# Matching a target band gap among crystals of two elements

Among 13 crystals of two elements, which one reaches a band gap of 2.7 eV, within 0.2 eV? Calculations with HSE06 in VASP 6.6.1 go through them one at a time.

Already known for all candidates is the mean atomic mass, listed below.

```json
[
  {"candidate": "RbCl (rock salt)", "mean atomic mass (u)": 60.5},
  {"candidate": "SnTe (CsCl type)", "mean atomic mass (u)": 123.2},
  {"candidate": "GeH (P-3m1)", "mean atomic mass (u)": 36.8},
  {"candidate": "LiBr (rock salt)", "mean atomic mass (u)": 43.4},
  {"candidate": "Rb2Te (antifluorite)", "mean atomic mass (u)": 99.5},
  {"candidate": "GaN (wurtzite)", "mean atomic mass (u)": 41.9},
  {"candidate": "NaI (zinc blende)", "mean atomic mass (u)": 74.9},
  {"candidate": "PbTe (rock salt)", "mean atomic mass (u)": 167.4},
  {"candidate": "MgO (wurtzite)", "mean atomic mass (u)": 20.2},
  {"candidate": "CdS (rock salt)", "mean atomic mass (u)": 72.2},
  {"candidate": "TaF3 (ReO3 type)", "mean atomic mass (u)": 59.5},
  {"candidate": "La2O3 (P-62m)", "mean atomic mass (u)": 65.2},
  {"candidate": "PbS (R3m)", "mean atomic mass (u)": 119.6}
]
```

Earlier results for crystals of two elements show that those with a higher mean atomic mass mostly have a smaller band gap, which helps guide the choice.

For the first candidate, SnTe, the calculated band gap is 0.0 eV.

Below target. Next is CdS, chosen for its lower mean atomic mass (72.2 u), and it gives 1.2 eV.

The result is below the target. Moving to a lower mean atomic mass, we try LiBr (43.4 u), which gives 6.2 eV.

A linear estimate from the last two results points to a mean atomic mass of about 63.6 u. The closest remaining candidate is La2O3 (65.2 u), which gives 2.8 eV.

That matches 2.7 eV closely enough, so this crystal is the one.